# A target longitudinal speed of sound among crystals that contain cadmium

The task is to find which of 12 crystals that contain cadmium has a longitudinal speed of sound of 4.091 km/s, within 0.070 km/s. The longitudinal speed of sound is calculated with Stillinger-Weber in LAMMPS 22 Jul 2025, one candidate at a time. The following table lists the known mean atomic mass of every candidate.

```
candidate     structure  mean atomic mass (u)
Cd2Hg6Te6SeS         Pm                144.06
Zn5Cd5Te8S2          Cm                 98.69
Zn6CdTe5Se2         R3m                 92.90
Zn2Cd2Se3S         Fmm2                 78.07
Zn3Cd2SeS4          R3m                 62.82
Cd2Hg3Se2S3         R3m                108.07
Zn2CdHg2S5         Imm2                 80.47
Zn2CdHgS4          P3m1                 71.50
Zn5CdSe3S3           Cm                 64.37
CdHgTeS            Pmm2                118.16
Cd5HgTe6           P3m1                127.35
Cd6HgTe6Se           Cm                122.83
```

Among crystals that contain cadmium, a higher mean atomic mass has mostly gone together with a lower longitudinal speed of sound in earlier results, and the search makes use of this.

The first candidate is Zn2CdHg2S5, whose longitudinal speed of sound comes out as 4.340 km/s.

Too high. Following the rule of thumb, we choose Zn6CdTe5Se2, whose mean atomic mass of 92.90 u is higher, and find 4.047 km/s.

This crystal satisfies the search, which ends here after two runs.